The task in this exercise is to find the pressure that brings the volume per atom of Al3As2P (Imm2) to 22.10 Å³, to within 0.08 Å³, using PBE as implemented in VASP. Calculations are available only at the following settings: 0, 1.5, 3 and 6 GPa.

To start, we try 0 GPa, which gives 22.60 Å³. So far the result is too high. We know that pressure lowers the volume per atom. Following that, the next run uses 1.5 GPa and yields 22.15 Å³. Here the result meets the target within the tolerance, and the search is complete after two runs.